Here we look for a crystal with an ionisation energy of 4.5 eV, within 0.1 eV, among 9 films with (11-20) faces. One candidate at a time is calculated with PBE using SIESTA. For the geometry, the structures were taken as relaxed earlier with PBEsol.

Earlier calculations give the band gap of each candidate, listed in the table below.

```
candidate          crystal structure              film  band gap (eV)
AlGaO3(11-20)                    R-3             7.3 Å            2.3
Mg2Zn2CdS5(11-20)                R3m             3.9 Å            2.8
ScAlN2(11-20)                   P3m1             8.3 Å            2.3
MgZn2CdS4(11-20)                P3m1             9.8 Å            2.7
YZnPO(11-20)                    R-3m             7.7 Å            1.5
ScGaHgO4(11-20)                  R3m             8.3 Å            1.6
Si2GeSn(11-20)                  P3m1   8.1 Å, H-capped            1.4
Si3Ge(11-20)                     R3m   7.8 Å, H-capped            1.2
Ge(11-20)                        R-3  12.3 Å, H-capped            0.4
```

What do earlier results for films with (11-20) faces tell us? Mostly, a larger band gap goes together with a higher ionisation energy, and we will let this guide the choice.

We begin with Mg2Zn2CdS5(11-20). Its calculated ionisation energy is 6.0 eV.

The value lies above the target. A crystal with a smaller band gap is therefore next: YZnPO(11-20), whose band gap is 1.5 eV. It gives 4.0 eV.

A straight line through the last two results puts the target at a band gap of about 1.8 eV. Among the crystals left, ScGaHgO4(11-20) comes nearest (1.6 eV), and it gives 5.7 eV.

So far the search has not found a match. From the results and the rule that guided the search, the crystal we want should have a band gap between 1.5 eV and 1.6 eV, yet none of the remaining candidates falls in that range. The closest result came from YZnPO(11-20), with 4.0 eV.